Among 9 crystals of three elements, one with a shear modulus of 12 GPa (tolerance 3 GPa) is sought. Each candidate is calculated in turn with PET-OMAD-S in UPET. From earlier calculations, the candidates have the following volumes per atom.

| candidate | structure | volume per atom (Å³) |
|---|---|---|
| Hf2Zn3Rh3 | P4mm | 15.31 |
| InTlTe2 | I4/mcm | 31.54 |
| TiPtSi2 | P2_1/m | 15.27 |
| In2AsP | F-43m | 26.78 |
| HfInAu2 | Heusler | 18.71 |
| Zr3HfSi8 | Cm | 16.20 |
| Ti3NbSi4 | Pm | 14.65 |
| BaSrF4 | P4/mmm | 17.65 |
| Sc3SnB | Pm-3m | 19.49 |

Guide: for crystals of three elements, earlier results show a lower shear modulus mostly where the volume per atom is larger.

1. For HfInAu2, tried first, the shear modulus comes out at 26 GPa.
2. Too high. Next is Sc3SnB, whose volume per atom is larger (19.49 Å³). Result: 68 GPa.
3. Sc3SnB moves away from the target, so volume per atom is not the only factor. Continuing. To come down, the search turns to a larger volume per atom: InTlTe2 (volume per atom 31.54 Å³) yields 13 GPa.

The result meets 12 GPa within the tolerance, and this crystal is the one looked for.